## Crystals of space group C2/m: selection by Young's modulus

Among 13 crystals of space group C2/m, a crystal is sought whose Young's modulus equals 69 GPa, within 7 GPa. Each candidate is calculated in turn with MACE-MPA-0+D3(BJ) in MACE. Each candidate's formation energy, from earlier calculations, appears in the table below.

| candidate | formation energy (eV/atom) |
|---|---|
| LiBiCl4 | -1.464 |
| Bi4AsTe4Cl | -0.276 |
| LiBiBr4 | -1.293 |
| Sr4MgZnB4O12 | -2.895 |
| BiSbTeSe2 | -0.291 |
| LaSc4InN6 | -1.549 |
| MgZnH4O4 | -1.635 |
| ZrHf2TiS8 | -1.599 |
| GeSn2Se6 | -0.332 |
| LiBiI4 | -1.048 |
| La2LuAlO6 | -3.657 |
| Ga2Se2S3 | -0.439 |
| MgTiO3 | -3.117 |

For crystals of space group C2/m, earlier results indicate that the Young's modulus is mostly lower where the formation energy is higher. This trend guides the choice.

As a starting point, LiBiBr4 is calculated, giving a Young's modulus of 18 GPa. A lower formation energy is needed after this low result, and MgZnH4O4, at -1.635 eV/atom, is calculated next, giving 107 GPa. A straight line through the last two results places the target at a formation energy of about -1.489 eV/atom. Of the remaining candidates, LiBiCl4 comes closest (-1.464 eV/atom), and it gives 19 GPa. The value is below the target. Moving to a lower formation energy, the search turns to ZrHf2TiS8 (-1.599 eV/atom), which gives 66 GPa. In total four runs were needed to find the crystal that was looked for.